Which of 15 crystals that contain molybdenum reaches a transverse speed of sound of 2.296 km/s within 0.100 km/s? I address this with PET-OMat-S calculations in UPET, one candidate after another. From earlier calculations, I have the following values of mean nearest-neighbour distance for the candidates.

```
candidate    structure  mean nearest-neighbour distance (Å)
W3MoSi6Ge2        C2/m                               2.6255
TiNbMo2           C2/m                               2.7241
Ti2NbMoC4          R3m                               2.1860
W2MoO9          P4/mmm                               1.9197
Co2Cu3IrWMo         Pm                               2.5112
Co5Mo3             R32                               2.3739
W3Mo5N8          P-3m1                               2.1631
VMoN2             Imm2                               2.1233
TaVMoO8             P1                               1.7909
Li2HfMoO6           R3                               1.9588
ZrTi2MoC4         C2/m                               2.1789
Ti2MoCN2          P3m1                               2.1170
MoB2            P6/mmm                               1.9695
NbPtIrMo5         Pmm2                               2.5683
CuIrMo2           Pmm2                               2.7049
```

Since earlier results for crystals that contain molybdenum mostly pair a larger mean nearest-neighbour distance with a lower transverse speed of sound, I use the mean nearest-neighbour distance to pick which candidate to try.

I begin with Co5Mo3 and find a transverse speed of sound of 2.530 km/s. With the result above the target, I move to Co2Cu3IrWMo, whose mean nearest-neighbour distance of 2.5112 Å is larger. The calculation gives 2.297 km/s. The value agrees with 2.296 km/s within the tolerance, so this crystal is the answer to the search.